## A worked search: maximum zone-centre phonon frequency without LO shift across crystals of space group Pmma

Our question: which of 11 crystals of space group Pmma has a maximum zone-centre phonon frequency without LO shift of 442 cm⁻¹, within 30 cm⁻¹? We calculate the maximum zone-centre phonon frequency without LO shift for one candidate at a time, with SevenNet-0 in SevenNet 0.13.0. The mean atomic mass needs no new calculation. Here are the known values for all candidates.

| candidate | mean atomic mass (u) |
|---|---|
| SnSiO4 | 35 |
| ZrGeO4 | 38 |
| InCu3O2 | 56 |
| Ni2PtRu3 | 103 |
| LaZrNO2 | 55 |
| CoNiSn2 | 89 |
| VNiMo2Si2 | 60 |
| ZrTaSi4 | 64 |
| LuYAl2O6 | 41 |
| CuAuSn2 | 124 |
| CuAu3Sn4 | 141 |

For crystals of space group Pmma, past results show a trend. When the mean atomic mass is higher, the maximum zone-centre phonon frequency without LO shift is mostly lower. We let this guide the search. The first candidate is CuAuSn2. Its maximum zone-centre phonon frequency without LO shift comes out at 164 cm⁻¹. Since the value is too low, a crystal with a lower mean atomic mass is chosen next. This is CoNiSn2, with 89 u, and it gives 214 cm⁻¹. With the result below the target, the search moved to ZrTaSi4, whose mean atomic mass is lower at 64 u, and obtained 420 cm⁻¹. This crystal is the one we were looking for.